LaAl2Ni (Cmmm): search over biaxial strain in the (001) plane for a target density

Task: find the biaxial strain in the (001) plane at which the density of LaAl2Ni (Cmmm) reached 5.31 g/cm³, within 0.01 g/cm³. Calculations were run with PBEsol in VASP 6.6.1. Only the settings -0.75, 0, +0.75 and +1.5 % were available for runs.

Run 1 was made at 0 % and gave 5.26 g/cm³. Since the value was too low and stretching a crystal usually lowers its density, the setting was moved to −0.75 %. That run gave 5.32 g/cm³. This result was close enough to the target of 5.31 g/cm³, within the tolerance, and the search was finished.